At which biaxial strain in the (001) plane does the mean nearest-neighbour distance of CsF (rock salt) reach 3.0042 Å, within 0.0020 Å? I answer this question with calculations using r2SCAN in GPAW 26.7.0. The available data are limited to the settings 0, +0.75, +1.5 and +2.25 %.

I started the search at +2.25 %, where the value comes out as 2.9817 Å. I began at one end of the range of settings, and the result there was too low. All remaining candidates lie on the opposite side, so the second run uses +1.5 %. It gives 2.9922 Å. From the last two runs, a linear estimate puts the target at roughly +0.64 %. At +0.75 %, the nearest available setting, the result is 3.0030 Å. With this result inside the tolerance, no further runs are needed. The search took three runs.